Calculations with LDA, run in SIESTA 5.4.2, are used to find the biaxial strain in the (001) plane at which Cd6HgPbSe8 (Pm) has a volume per atom of 28.826 Å³ to within 0.020 Å³. Calculations are restricted to 0, +0.5, +1 and +1.5 %, with no values in between.

At 0 %, the first result is 28.704 Å³.

So far the value is too low. It is known that stretching a crystal usually gives it more volume. Accordingly, +1 % is tried next and gives 28.952 Å³.

Drawing a straight line through the last two results gives about +0.49 %, so the next run is at +0.5 %, the nearest setting. It gives 28.831 Å³.

This is within the tolerance, so the search ends.